Which of 10 crystals that contain cobalt has a formation energy of -2.4958 eV/atom, within 0.0200 eV/atom? We calculate the formation energy one candidate at a time with PBE in VASP. We start from the mean nearest-neighbour distance of each candidate, known from earlier calculations:

| candidate | mean nearest-neighbour distance (Å) |
|---|---|
| Co2Ir (CdI2 type) | 2.5114 |
| Al4CoCu (R-3m) | 2.4375 |
| ErCo4Si (P-6m2) | 2.4551 |
| CoNi2Sn6 (I4/mmm) | 2.7024 |
| Ba2TaCoO6 (P4/mmm) | 2.1513 |
| CoPdSiGe (Pmn2_1) | 2.3777 |
| TiNbCoSi2 (I-4m2) | 2.4532 |
| CoNi2PdSi2Ge2 (Pm) | 2.3364 |
| Fe2Co3Ag3 (P4mm) | 2.5390 |
| InFe2Co4Si (R-3m) | 2.3921 |

For crystals that contain cobalt, earlier results show that the formation energy is mostly higher where the mean nearest-neighbour distance is larger. We let this guide the search. We start with Co2Ir. Its formation energy comes out as 0.0700 eV/atom. That result is too high, so a crystal with a smaller mean nearest-neighbour distance comes next: CoNi2PdSi2Ge2, whose mean nearest-neighbour distance is 2.3364 Å. It gives -0.4006 eV/atom. The last value is too high. A smaller mean nearest-neighbour distance points to Ba2TaCoO6, at 2.1513 Å, which gives -2.4825 eV/atom. This crystal meets the target, and the search ends after three runs.